The question was at which share of Bi replaced by Sb the lattice parameter c of Bi2Te3 (R-3m) came to 29.8517 Å, within 0.0200 Å. This was answered by PBE+D3(BJ) calculations in VASP. Only the settings 0, 12.5, 50, 87.5 and 100 % were available for runs.

A first calculation at 12.5 % gave 30.2079 Å. Since the value was too high and one run gave no direction, the next run was placed at 87.5 %. Result: 29.8445 Å. The search ended here, since the result was inside the tolerance. Total: two runs.